**Minimum direct gap of Ag2CO3 (C2/m) as a function of pressure**

We search for the pressure that brings the minimum direct gap of Ag2CO3 (C2/m) to 0.46 eV within 0.01 eV, using PBE in CP2K 2026.2. These calculations use structures previously relaxed with r2SCAN. We can run calculations only at 0, 2.5, 5 and 7.5 GPa.

The search begins at 0 GPa, which gives 0.52 eV.

The search opens at the extreme end of the range, and the result there is too high. That leaves settings on one side only. We run 5 GPa next and obtain 0.44 eV.

The target lies between the results at 0 GPa and 5 GPa, so the next run uses 2.5 GPa, between them. It gives 0.46 eV.

This lies within the tolerance around the target of 0.46 eV, so the search stops after three runs.